We search among 12 crystals that contain oxygen for a crystal with a band gap of 4.10 eV, within 0.10 eV. We calculate the band gap for one candidate at a time with LDA in ABINIT 10.8.3. Before computing these values, we optimize the structures with r2SCAN. For every candidate, the mean atomic mass is already known and appears in the table below.

```
candidate         structure  mean atomic mass (u)
Sr2ZrSnO6             Fm-3m                 48.12
InAgW2O8               P2/c                 59.86
Ba2TiSnO6              Amm2                 53.72
AlSbO4                  I-4                 35.46
BaWO3      cubic perovskite                 73.83
HfSiO4                 P321                 45.10
RbClO3                  R3m                 33.78
MgTiO3                  R-3                 24.03
TaHO2                P4/mmm                 53.49
Ba2ScTaO6              Pmm2                 59.66
TaClO2               P4/mmm                 62.10
SnPbO3                  R-3                 74.78
```

The choice of candidates follows a trend seen in earlier results for crystals that contain oxygen. In these, a higher mean atomic mass usually comes with a smaller band gap. The search begins with RbClO3, which yields 5.09 eV. The value exceeds the target. We therefore choose HfSiO4, whose mean atomic mass is higher at 45.10 u, and obtain 4.43 eV. From a straight line through the two most recent results, the target corresponds to a mean atomic mass of about 50.76 u. The closest remaining crystal is Sr2ZrSnO6 (48.12 u), with a result of 4.05 eV. The value matches the target of 4.10 eV within the tolerance, so this crystal ends the search after three runs.